To establish the biaxial strain in the (001) plane that gives ZrTiO4 (Cmmm) an effective hole mass of 1.947 mₑ, within 0.030 mₑ, a series of r2SCAN calculations is run in VASP 6.6.1. Prior to these calculations, the structures had been relaxed with PBE. Calculations are available only at -2, -1, 0, +1 and +2 %.

Initially, a run is made at +2 %. It returns 2.559 mₑ. A value that is too high at the very edge of the range leaves only one direction open. Accordingly, 0 % is tried next, with a result of 2.049 mₑ. The direction of the last step was correct, but its size was not sufficient. A run further on, at −1 %, yields 1.927 mₑ. The value is thus close enough to the target of 1.947 mₑ, and the search concludes. If interpolated between the runs, a value of exactly 1.947 mₑ is obtained at approximately −0.84 %.